# Screening crystals of space group Pm for a target minimum direct gap

To find a minimum direct gap of 1.346 eV within 0.050 eV among 11 crystals of space group Pm, candidates are calculated one at a time with HSEsol in VASP. Structural relaxation was carried out beforehand with PBE+D3(BJ). Each candidate's mean atomic mass, already known, is listed in the table.

```
candidate	mean atomic mass (u)
HfPtSe3S	107.09
Bi3SbTe6	151.43
TaGaSe2S2	78.79
GaIn3Se4	91.26
Sn4SeS7	64.85
HfTiAs2Br2	89.33
BiSb3Te6	133.99
BiSb3Te2Se4	114.53
Mo4TeSe7	88.68
Sn2SeS3	68.76
W2Mo2TeSe7	103.33
```

Among crystals of space group Pm, a higher mean atomic mass has mostly gone with a smaller minimum direct gap in earlier results. The choice is guided by this. The search begins with W2Mo2TeSe7, with a minimum direct gap of 1.663 eV. Being too high, the result calls for a higher mean atomic mass. BiSb3Te2Se4, with 114.53 u, gives 0.519 eV. From the last two results, a straight line suggests a mean atomic mass of about 106.43 u. HfPtSe3S, with 107.09 u, is nearest among the rest and gives 1.099 eV. Based on the results so far and the search rule, the wanted crystal should have a mean atomic mass between 103.33 u and 107.09 u, but none of the untried candidates falls in this range. The closest result was that of HfPtSe3S, 1.099 eV.